# Finding the biaxial strain in the (0001) plane that gives AlIn3O6 (R3) a target density

The target here is a density of 6.372 g/cm³ for AlIn3O6 (R3), accepted within 0.010 g/cm³. Runs at different values of the biaxial strain in the (0001) plane are calculated with PET-OMat-S in UPET until one meets it. Runs are available only at the following settings: -1.6, -0.8, 0, +0.8 and +1.6 %.

Starting at -0.8 %, the calculation returns 6.547 g/cm³.

A result that is too high can be corrected with a known relation, namely that stretching a crystal usually lowers its density. Following it, the search continues at 0 %, which gives 6.485 g/cm³.

A straight line through the last two runs reaches the target at about +1.46 %. The nearest available setting is +1.6 %, which gives 6.368 g/cm³.

That is close enough to the target of 6.372 g/cm³, and the search stops after three runs.